Which thickness of a film with (001) faces brings the band gap of HfO2 (P2_1/c) to 6.108 eV? We accept results within 0.010 eV. Each run is done with GPAW 26.7.0 at the HSE06@PBE level. The crystal structures were relaxed beforehand with r2SCAN. Runs are only possible at 5.2, 7.9, 10.5 and 13.1 Å.

The search begins at 13.1 Å, with a result of 5.547 eV.

The opening run used one end of the settings. Its value is below what we want. Only the settings on one side can help now. With 10.5 Å, the result is 6.052 eV.

The last step went the right way but not far enough. The next run is further on, at 7.9 Å. It gives 6.074 eV.

We moved in the right direction but fell short. So we go on to 5.2 Å. The result is 6.103 eV.

That is close enough to 6.108 eV. We stop after four runs.